The mean nearest-neighbour distance of Ga3AsN2 (R3) is to be brought to 2.0244 Å, within 0.0010 Å. The required pressure is found by runs with PBEsol, done in VASP. Available settings: 0, 1.5, 3 and 4.5 GPa. No other settings can be run.

At 1.5 GPa, a first value of 2.0376 Å is obtained.

4.5 GPa is chosen next. The reason is that the current value is too high and pressure usually brings the atoms closer together. The run at 4.5 GPa gives 2.0249 Å. This lies within the tolerance of the target. The search is finished after two runs.